Target: a basal-plane Drude plasma energy of 4.36 eV for MoC (WC type), within 0.01 eV. To get there, the pressure is changed and each run is calculated in VASP 6.6.1 with PBE. The available settings are 0, 3, 6, 9 and 12 GPa, and no others can be run.

The first setting tried is 9 GPa, which gives 4.42 eV.
Since the value is too high and the trend is unknown, a test run follows at 6 GPa: 4.39 eV.
The last two runs, joined by a straight line, put the target near 3.0 GPa. Next is 3 GPa, the nearest available, with 4.36 eV.
Close enough to 4.36 eV. Stopped after three runs.